To find the biaxial strain in the (0001) plane that gives MgMoN2 (P6_3/mmc) a band gap of 0.72 eV (within 0.04 eV), I ran a series of LDA calculations in GPAW. The atomic positions and cell shapes were taken from a prior PBEsol relaxation. Runs can be set up at -1.5, 0, +1.5 and +3 %, but not at any setting other than these.

Starting at +1.5 %, the calculation gives 0.45 eV. This is too low. One run does not show which direction to move in, so the second run is at -1.5 %, giving 0.92 eV. Drawing a straight line through the last two points puts the target near -0.2 %. I used 0 %, the closest available setting, and got 0.72 eV. That counts as a match for the target, and the search is finished after three runs.